The target is a substitution energy of 4.4 eV within 0.2 eV. Candidates are 12 copper-doped crystals, calculated successively with r2SCAN in the unnamed plane-wave code. Each candidate's distance to the site's neighbours, taken from earlier calculations, is listed in the table.

```
candidate   crystal structure                      defect  mean distance to neighbours (Å)
GaN               zinc blende  Cu-doped, cell of 32 atoms                           1.9802
CoSi                    P2_13  Cu-doped, cell of 32 atoms                           2.5442
CaZn2Sb2                P-3m1  Cu-doped, cell of 30 atoms                           2.6693
CaZnO2                   P3m1  Cu-doped, cell of 48 atoms                           2.0239
LaGa2PtIr                Cmme  Cu-doped, cell of 30 atoms                           2.4691
Zn2CdSb2P4              P-42m  Cu-doped, cell of 36 atoms                           2.5475
MgZnSn2O6                  R3  Cu-doped, cell of 40 atoms                           2.0594
Ta3Au                   Pm-3n  Cu-doped, cell of 32 atoms                           2.8297
CaF2                 fluorite  Cu-doped, cell of 24 atoms                           2.2751
Ge3N4                  P6_3/m  Cu-doped, cell of 42 atoms                           1.8845
MgCd5Te6                 P3m1  Cu-doped, cell of 36 atoms                           2.6027
CoSi2                fluorite  Cu-doped, cell of 24 atoms                           2.3816
```

Earlier results for copper-doped crystals show that a larger distance to the site's neighbours mostly goes with a lower substitution energy, which guides the choice.

We start with Cu-doped CoSi, whose substitution energy comes out as 1.6 eV.

Since the value lies below the target, we turn to Cu-doped MgZnSn2O6, whose distance to the site's neighbours is smaller at 2.0594 Å. It gives 2.5 eV.

The result falls short of the target. Next is Cu-doped Ge3N4, with a smaller distance to the site's neighbours of 1.8845 Å, which yields 4.8 eV.

Joining the last two results by a straight line gives a distance to the site's neighbours of about 1.9149 Å for the target. Cu-doped GaN, with 1.9802 Å, is nearest and gives 4.3 eV.

With this result, the crystal matching 4.4 eV is found.